My aim was to find the pressure for which the minimum direct gap of InP (wurtzite) comes to 0.457 eV with an accuracy of 0.006 eV. I did this with PBEsol in FLEUR. For the geometry of each crystal I used structures relaxed earlier with PBE. The settings available to me were 0, 0.5, 1 and 1.5 GPa, and no others.

My first run, at 0 GPa, gave 0.409 eV. The starting setting was already at the limit of the range, and the value was too low, so only one direction was left to search. The run with 0.5 GPa gave 0.454 eV. Since this lies within the tolerance, I took it as the final result and stopped.